This search looks for the biaxial strain in the (0001) plane that brings the band gap of Bi4Te3S3 (R3m) to 1.099 eV (tolerance 0.004 eV). Calculations use PBE0 in VASP 6.6.1. All geometries had been relaxed with PBE+D3(BJ) before this step. The available settings are limited to -0.5, 0, +0.5 and +1 %, and the answer must be sought among these.

Starting point −0.5 %, result 1.188 eV.
Since the first run already used an extreme setting and its value was too high, the search can only move one way. +0.5 % is next and gives 1.129 eV.
Going by a linear estimate, about +1.01 %. The nearest setting is +1 %, giving 1.099 eV.
Close enough to 1.099 eV, so we're done.